For HfWSbP (Imm2), the biaxial strain in the (001) plane is sought at which the in-plane stress comes to 6.559 GPa within 0.700 GPa. The runs use PBE in VASP 6.6.1. Calculations are available only at the following settings: -2.4, -1.2, +1.2 and +2.4 %.

The run at −1.2 % comes first and gives −3.372 GPa. The value so far is too low. Since more stretching needs more tensile stress, the next run uses +2.4 %, which gives 6.149 GPa. This is within the tolerance, which ends the search after two runs.